The aim is to identify the biaxial strain in the (010) plane for which Bi2O3 (P2_1/c) exhibits a density of 9.42 g/cm³ within 0.03 g/cm³. The calculations employ PBEsol as implemented in VASP 6.6.1. The set of settings at which runs were possible comprises -3, -1.5, 0, +1.5 and +3 % and no others.

At 0 %, the first result is 9.54 g/cm³.

The value obtained so far is too high. Since stretching a crystal usually lowers its density, the next run used +1.5 %, which gave 9.41 g/cm³.

This value lies within the tolerance, and the search therefore ends after two runs.